### Finding the strain along [001] under uniaxial stress at which HfPbO3 (P4mm) reaches a target uniaxial stress

For HfPbO3 (P4mm), the strain along [001] under uniaxial stress is sought at which the uniaxial stress comes to 2.59 GPa, with a tolerance of 0.30 GPa. Each run is a PBEsol calculation in VASP 6.6.1. Calculations are available only at -1.6, -0.8, +0.8 and +1.6 %.

The initial run is made at +0.8 % and gives 1.35 GPa. It is known that more stretching needs more tensile stress. Given a result that is too low, the search continued with +1.6 %, which gave 2.42 GPa. This satisfies the tolerance around the target 2.59 GPa, and the search concludes after two runs.